My goal was a minimum direct gap of 3.38 eV for BaTiO3 (R3m), within 0.02 eV, by adjusting the strain along [0001] under uniaxial stress. I did the calculations in ABINIT at the PBEsol+U level. The crystal structures I started from were relaxed with PBE. Runs are possible only at -2, -1, 0, +1 and +2 %.

Starting at 0 %, I got a value of 3.29 eV. Since the value was too low and one run says nothing about the direction, I checked +2 % too and found 3.46 eV. Following a straight line through the last two results, I expected the target near +1.1 %. So I tried +1 %, the nearest setting, and got 3.37 eV. Close enough to the target, so I stopped here.